Finding a crystal with a chosen degree of spin polarisation near the Fermi level among crystals of the WC type

In this example we had 11 crystals of the WC type and wanted to find one with a degree of spin polarisation near the Fermi level of 65 %, within 2 %. We calculated the degree of spin polarisation near the Fermi level with r2SCAN in VASP 6.6.1, one candidate at a time. As a first step, done beforehand, the crystal structures had been relaxed with PBEsol.

The mean atomic mass of each candidate was known beforehand and is listed below.

| candidate | mean atomic mass (u) |
|---|---|
| FePt | 125.5 |
| VMn | 52.9 |
| CoRh | 80.9 |
| VC | 31.5 |
| HfV | 114.7 |
| CoAg | 83.4 |
| CoPd | 82.7 |
| NiCu | 61.1 |
| CoPt | 127.0 |
| CoCu | 61.2 |
| NiPt | 126.9 |

Our choice was guided by earlier results for crystals of the WC type. In those, a higher mean atomic mass had mostly come with a higher degree of spin polarisation near the Fermi level.

As the first candidate we took VMn. The result was 8 %.

We were below the target. Following the rule of thumb, we tried CoPt, whose mean atomic mass of 127.0 u is higher. The result was 64 %.

That was close enough, and we had found the crystal we were after.